**Which of the films that contain selenium has the wanted minimum direct gap**

Among 12 films that contain selenium, one is wanted with a minimum direct gap of 1.2 eV, give or take 0.1 eV. The minimum direct gap comes from PBEsol calculations in VASP, run for one candidate at a time.

Here are the candidates together with their mean nearest-neighbour distance, as found in earlier calculations.

| candidate | crystal structure | film | mean nearest-neighbour distance (Å) |
|---|---|---|---|
| Mg2Zn2SeS3(11-20) | P3m1 | 9.8 Å | 2.3438 |
| MgZn2Te2Se(100) | Imm2 | 4.3 Å | 2.4917 |
| Pb2SeS(100) | P4/nmm | 8.6 Å | 2.7858 |
| CdPbSeS(11-20) | R3m | 4.0 Å | 2.5770 |
| Zn2SeS(010) | Pmc2_1 | 13.4 Å | 2.3389 |
| Be4CdSe5(100) | I-4m2 | 3.7 Å | 2.1722 |
| Mg3ZnSe4(11-20) | R-3m | 7.6 Å | 2.5135 |
| MgZn3CdSe5(11-20) | R3m | 4.1 Å | 2.4026 |
| MgHgTeSe(11-20) | P3m1 | 6.7 Å | 2.6102 |
| MgZnSeS(11-20) | R3m | 10.0 Å | 2.3697 |
| HgSe(110) | zinc blende | 8.8 Å | 2.5934 |
| NaInSe2(11-20) | R-3m | 6.0 Å | 2.6861 |

As a guide, earlier results show that films that contain selenium with a larger mean nearest-neighbour distance mostly have a smaller minimum direct gap.

The search starts with MgZn2Te2Se(100), which gives 2.4 eV. Too high. Moving to a larger mean nearest-neighbour distance, the next choice is Pb2SeS(100) (2.7858 Å), which yields 1.1 eV. The result falls within the tolerance, so this crystal is the answer and no more candidates need checking.